### Finding the strain along [0001] under uniaxial stress that gives ZrSiC2 (P6_3mc) the desired uniaxial stress

This section follows a search for the strain along [0001] under uniaxial stress that brings the uniaxial stress of ZrSiC2 (P6_3mc) to 3.066 GPa, with a tolerance of 0.300 GPa, based on PBEsol runs in VASP. Runs are available at -1, -0.5, +0.5 and +1 % and at no other settings, which means the setting in question can only be one of these.

The first run, at -0.5 %, gives -1.545 GPa. It is known that more stretching needs more tensile stress. With the current value too low, this pointed the search toward +0.5 %, and the run there gave 1.542 GPa. From a straight line through the last two runs, the target should be reached at about +0.99 %. The next run is therefore made at +1 %, the nearest setting available, and gives 3.071 GPa. Since the value is within the tolerance, the search ends at this run, having used three runs in total.